### Which of the crystals that contain arsenic comes closest to the target effective electron mass

The question for this part of the work was which of 14 crystals that contain arsenic reaches an effective electron mass of 0.086 mₑ, within 0.020 mₑ. We answered it with GLLB-SC calculations in GPAW 26.7.0, one candidate after another. The geometries entering these calculations come from an earlier relaxation with PBEsol.

For each of the candidates, the band gap is available from previous calculations, as shown below.

\begin{tabular}{lr}
\hline
candidate & band gap (eV) \\
\hline
Al4GaInAs6 (P3m1) & 1.3 \\
Al6SbAs2P3 (C2) & 1.8 \\
SrGa2As2 (P2\_1/c) & 1.8 \\
Mg3AsP (P3m1) & 2.4 \\
B3AsP2 (I-4m2) & 1.6 \\
Ca4SbAsSe (P3m1) & 2.4 \\
GaIn4AsP4 (Cm) & 1.2 \\
Al2GaIn3As3P3 (Cm) & 2.0 \\
Al2GaAs3 (I-4m2) & 2.2 \\
ZnSiAs2 (I-42d) & 1.9 \\
Ga2In2AsP3 (Pmm2) & 1.3 \\
BaPb2As2O8 (P1) & 5.4 \\
BaSrAsI (R3m) & 2.9 \\
Mg3AsP (P-3m1) & 2.4 \\
\hline
\end{tabular}

Among crystals that contain arsenic, a larger band gap has generally gone together with a larger effective electron mass in earlier results, so the search was steered accordingly.

We began with ZnSiAs2 and obtained an effective electron mass of 0.366 mₑ.

Since the value lay above the target, the next candidate was GaIn4AsP4, which has a smaller band gap of 1.2 eV, and its calculation returned 0.074 mₑ.

This is the crystal that was sought, so the search ended here after two runs.